For 12 crystals of space group P2_1, the question is which one has a mean nearest-neighbour distance of 1.820 Å, give or take 0.030 Å. The mean nearest-neighbour distance of each candidate is calculated in turn with LDA in VASP 6.6.1. Below, each candidate is shown with its mean atomic mass, which is available in advance.

```
candidate   mean atomic mass (u)
Pd4Ge2SnPb                 112.1
SiSn                        73.4
NiPdPt2Ge4                 105.7
GaFe2As                     64.1
Ni2SiGe                     54.5
Pd2SiGe                     78.4
SiGeN2O                     28.9
Co2SiGe                     54.6
NiRuSi2                     54.0
Zr2TeSO2                    62.4
Pt2SiGe                    122.7
ZrGeO4                      38.0
```

Among crystals of space group P2_1, a higher mean atomic mass has mostly gone with a larger mean nearest-neighbour distance in earlier results, and the search uses this as a guide.

1. First in line is NiPdPt2Ge4, with a mean nearest-neighbour distance of 2.429 Å.
2. Too high. The search turns to ZrGeO4, whose mean atomic mass of 38.0 u is lower, and finds 1.894 Å.
3. By a linear estimate from the last two results, the target corresponds to a mean atomic mass of about 28.6 u. Among those left, SiGeN2O is nearest with 28.9 u. It gives 1.690 Å.

Outcome of the search: no match. From the guiding rule and the results so far, the mean atomic mass sought is between 28.9 u and 38.0 u. Among the candidates that remain untried, none has a value in this range. Of all the computed crystals, ZrGeO4 came closest, at 1.894 Å.